This report tracks a search among 8 crystals of three elements for an effective hole mass of 0.58 mₑ within 0.02 mₑ, using vdW-DF3-opt1 in Quantum ESPRESSO, one candidate per run. Before these calculations, all structures had been relaxed with HSE06. Earlier calculations have already provided the band gap of every candidate:

| candidate | structure | band gap (eV) |
|---|---|---|
| MgCd4Te5 | R3m | 0.743 |
| MgTiO3 | R3c | 3.590 |
| MgCdSe2 | P-4m2 | 1.376 |
| Si3CN4 | Pm | 0.969 |
| SiC3N4 | Pm | 1.516 |
| MgCd3Se4 | P-43m | 0.918 |
| SiCN2 | Pmn2_1 | 1.586 |
| Mg3CdSe4 | P-43m | 1.914 |

The choice is guided by earlier results for crystals of three elements: there, a larger band gap mostly means a larger effective hole mass.

The first candidate is MgCdSe2, with an effective hole mass of 0.33 mₑ. Too low. We move to a larger band gap and take SiCN2 (1.586 eV), which gives 0.57 mₑ. This crystal fits the target within tolerance, so the search stops here.